**Searching crystals of four elements for a chosen minimum direct gap**

In this example we search 9 crystals of four elements for one with a minimum direct gap of 4.4 eV, within 0.2 eV. Each candidate's minimum direct gap is calculated in turn with HSE06@PBE in GPAW. Before these calculations, the crystal structures were relaxed with a different method, r2SCAN. The mean atomic mass is already known for all the candidates. It is listed below.

| candidate | mean atomic mass (u) |
|---|---|
| LuYTa2O8 (P2) | 62.8 |
| BaSnB2O6 (R-3) | 37.4 |
| Hf2SiGeO8 (Cmm2) | 48.8 |
| La2BeSb2Te (P-6m2) | 109.7 |
| NaZr2BiO6 (P4mm) | 51.0 |
| BaMgC2O6 (R-3m) | 28.2 |
| Mg2Zn3HgS6 (P3m1) | 53.1 |
| La2YAl3O9 (P4/mmm) | 39.4 |
| LaLuAl2O6 (I-42m) | 46.4 |

For crystals of four elements, earlier results suggest that the minimum direct gap is mostly smaller where the mean atomic mass is higher. This is our guide in choosing the next candidate.

The search starts with Hf2SiGeO8, for which we obtain 4.7 eV. Since the value is too high, we look for a higher mean atomic mass. Mg2Zn3HgS6 has 53.1 u, and its result is 2.0 eV. We are below the target, so we go to NaZr2BiO6, whose mean atomic mass is lower at 51.0 u. This gives 4.4 eV. This is close enough, so this crystal is our answer after three runs.